Searching among crystals that contain lead for a set value of effective electron mass

This search covers 11 crystals that contain lead. The target is an effective electron mass of 0.46 mₑ, within 0.02 mₑ. vdW-DF-cx calculations in SIESTA 5.4.2 are run for one candidate at a time. Earlier calculations provide one minimum direct gap per candidate. The table lists these values.

| candidate | minimum direct gap (eV) |
|---|---|
| GePbO2 (P4mm) | 1.552 |
| Ge2PbTe3 (Immm) | 0.547 |
| TaPb2SbO6 (Pmm2) | 0.992 |
| CsPbBr3 (cubic perovskite) | 1.610 |
| CsPbF3 (cubic perovskite) | 2.861 |
| Hg2Pb3S5 (C2/m) | 0.758 |
| ZnPbSeS (R3m) | 1.529 |
| TaPb2BiO6 (R-3) | 1.955 |
| HfPbN2 (P4/nmm) | 0.651 |
| PbS (rock salt) | 0.434 |
| PbF2 (Pnma) | 4.448 |

Among crystals that contain lead, a larger minimum direct gap mostly goes with a larger effective electron mass. The search uses this rule to choose the next candidate.

1. The calculation for TaPb2BiO6 comes first. It yields 0.73 mₑ.
2. The target is lower than this result. A candidate with a smaller minimum direct gap is therefore chosen. Hg2Pb3S5, at 0.758 eV, gives 0.28 mₑ.
3. A straight line through the last two results puts the target at a minimum direct gap of about 1.237 eV. Of the crystals left, TaPb2SbO6 comes nearest with 0.992 eV, and it gives 0.45 mₑ.

The target is reached with TaPb2SbO6, at 0.45 mₑ. This took three runs.